### Tuning the density of states near the Fermi level of NbMo (CsCl type) by thickness of a film with (110) faces

Calculations with PBE, run in VASP 6.6.1, were set up to find the thickness of a film with (110) faces at which the density of states near the Fermi level of NbMo (CsCl type) reached 0.82 states/eV per atom, give or take 0.02 states/eV per atom. Only a fixed set of settings was available for the simulations: 6.8, 9.1, 11.4 and 13.7 Å.

A first calculation at 11.4 Å yielded 0.86 states/eV per atom.

The value was above the target, but one run gave no direction, so the next was made at 9.1 Å, giving 0.89 states/eV per atom.

Since the last step had gone the wrong way, a run at 13.7 Å, on the opposite side, followed. It gave 0.82 states/eV per atom.

The run at 13.7 Å gave 0.82 states/eV per atom, close enough to 0.82 states/eV per atom, and the search ended after three runs.

All of these runs are collected in the following table, in the order they were carried out.

```
thickness (Å)  DOS within 0.2 eV of the Fermi level (states/eV per atom)
11.4                                                                0.86
9.1                                                                 0.89
13.7                                                                0.82
```